To find the strain along [110] under uniaxial stress giving AuSbS2 (P4mm) a density of 7.41 g/cm³ (tolerance 0.01 g/cm³), a series of PBE+D3(BJ) calculations was carried out in VASP. Runs can be carried out at -1.2, 0, +1.2 and +2.4 %, and nowhere in between.

At 0 %, the first calculation gives 7.38 g/cm³. At this stage the result is too low. It is known that stretching a crystal usually lowers its density, so the search moved to -1.2 %, which gave 7.41 g/cm³. As this is within the tolerance around the target, the search ends.